# A target minimum direct gap among crystals that contain strontium

Which of 12 crystals that contain strontium has a minimum direct gap of 3.36 eV, within 0.10 eV, is determined by calculating the minimum direct gap for one candidate at a time with PBEsol in Quantum ESPRESSO. Listed below is the formation energy of every candidate, as known from earlier calculations.

```
candidate       structure  formation energy (eV/atom)
BaSrZrTiO6           P4mm                     -3.2799
SrCdF4             P4/mmm                     -3.0441
Sr2HfTiO6            I4/m                     -3.3695
SrO              P6_3/mmc                     -2.7566
SrPbTe2              R-3m                     -1.0287
Sr2HN                R-3m                     -0.7179
Sr3AsCl3            Pm-3m                     -2.0855
Sr2NbSbO6            Amm2                     -2.5487
SrC2               I4/mmm                      0.0924
Sr3ZrHf2O9          P-3m1                     -3.4072
Ba2SrZr2Nb2O12       R-3m                     -3.1577
SrMgF4             P4/nmm                     -3.6344
```

Among crystals that contain strontium, a higher formation energy has mostly gone with a smaller minimum direct gap in earlier results. The choice of candidate is guided by this.

The first candidate is SrMgF4, with a calculated minimum direct gap of 5.92 eV. As the last value lies above the target, SrPbTe2, with a higher formation energy of -1.0287 eV/atom, follows. It yields 1.48 eV. A straight-line estimate through the last two results gives a formation energy of about -2.1320 eV/atom. The nearest remaining candidate, Sr3AsCl3 at -2.0855 eV/atom, yields 1.49 eV. A lower formation energy is sought because the last value is too low. The candidate Sr3ZrHf2O9 (-3.4072 eV/atom) is taken and gives 3.82 eV. From a straight line through the two most recent points, a formation energy of about -3.1463 eV/atom is expected to meet the target. Among those left, Ba2SrZr2Nb2O12 (-3.1577 eV/atom) is nearest, and its result is 2.17 eV. A straight line through the last two results puts the target at a formation energy of about -3.3376 eV/atom. Of the remaining candidates, Sr2HfTiO6 comes nearest (-3.3695 eV/atom) and gives 2.82 eV. For the target of 3.36 eV, the formation energy of the wanted crystal is placed between -3.4072 eV/atom and -3.3695 eV/atom by the results so far and the search rule. No remaining candidate was found in this range. Of the six runs made, the closest result was given by Sr3ZrHf2O9, at 3.82 eV.